Finding the share of Ge replaced by C that gives Si5Ge3Sn2 (Cm) a chosen mean nearest-neighbour distance

At what share of Ge replaced by C does the mean nearest-neighbour distance of Si5Ge3Sn2 (Cm) come to 2.0311 Å, give or take 0.0200 Å? This search answers the question with MACE-MPA-0 calculations run in MACE. Runs are available at 0, 33.3, 66.7 and 100 % and at no other settings.

A first calculation at 66.7 % returns 2.0985 Å. The result is higher than wanted. Which way to move is not yet known from one run, so the next calculation is at 0 %. It gives 2.4411 Å. Since the last step took us away from the target, the next setting is 100 %, on the other side. It gives 2.0402 Å. This is within the tolerance, so the search is complete.

For reference, the runs are listed below in the order in which they were made.

| share replaced (%) | mean nearest-neighbour distance (Å) |
|---|---|
| 66.7 | 2.0985 |
| 0 | 2.4411 |
| 100 | 2.0402 |